Among 9 crystals of space group Fd-3m, one with a lattice parameter a of 8.188 Å is sought. The tolerance is 0.100 Å. Candidates are calculated one after the other with PET-OMat-S+D3(BJ) in UPET. Each candidate's mean atomic mass is given in the following table.

```
candidate  mean atomic mass (u)
Ge3N4                        39
Yb2Ti2O7                     50
Co3O4                        34
Hf3N4                        84
Sm2Hf2O7                     70
Ir2Pb2O7                     83
Si3N4                        20
GeO2                         35
TiO2                         27
```

The candidates are crystals of space group Fd-3m. For such crystals of space group Fd-3m, earlier results link a higher mean atomic mass with a larger lattice parameter a in most cases. The choice relies on this link.

First candidate: Ir2Pb2O7. The calculation gives 10.350 Å.

That is too high. The next candidate has a lower mean atomic mass. It is GeO2, with a mean atomic mass of 35 u. It gives 7.970 Å.

The last two results define a straight line. It reaches the target at a mean atomic mass of roughly 39 u. Ge3N4, at 39 u, is the nearest remaining crystal. It yields 8.249 Å.

Ge3N4 reaches the target of 8.188 Å with 8.249 Å. That took three runs.